This record covers a search among 10 crystals that contain scandium for an effective hole mass of 0.49 mₑ within 0.07 mₑ. The effective hole mass of each candidate was calculated individually, using mBJ in VASP. The crystal structures had been relaxed with r2SCAN beforehand.

From earlier calculations, the band gap was available for every candidate:

```json
[
  {"candidate": "YScNb2O8", "structure": "P2", "band gap (eV)": 4.28},
  {"candidate": "YSc2N3", "structure": "C2/c", "band gap (eV)": 1.02},
  {"candidate": "Sc3AlN4", "structure": "P2_1/m", "band gap (eV)": 1.25},
  {"candidate": "Sc6AlGa3N10", "structure": "Amm2", "band gap (eV)": 1.42},
  {"candidate": "Sc5InN6", "structure": "Cm", "band gap (eV)": 2.11},
  {"candidate": "Sc2Al3InN6", "structure": "Amm2", "band gap (eV)": 2.45},
  {"candidate": "Sc2InBN4", "structure": "P3m1", "band gap (eV)": 1.70},
  {"candidate": "YSc4In3N8", "structure": "Pm", "band gap (eV)": 1.90},
  {"candidate": "ScNiP", "structure": "half-Heusler", "band gap (eV)": 0.63},
  {"candidate": "YScTaNbO8", "structure": "P2", "band gap (eV)": 4.46}
]
```

Among crystals that contain scandium, earlier data showed band gap and effective hole mass mostly rising together: a larger band gap usually meant a larger effective hole mass. Candidates were picked accordingly.

1. The first candidate was YSc2N3, with an effective hole mass of 0.40 mₑ.
2. To bring the value up, a larger band gap was needed. Sc3AlN4, at 1.25 eV, was calculated and returned 0.48 mₑ.

This crystal matched the requirement, and the search ended after two runs.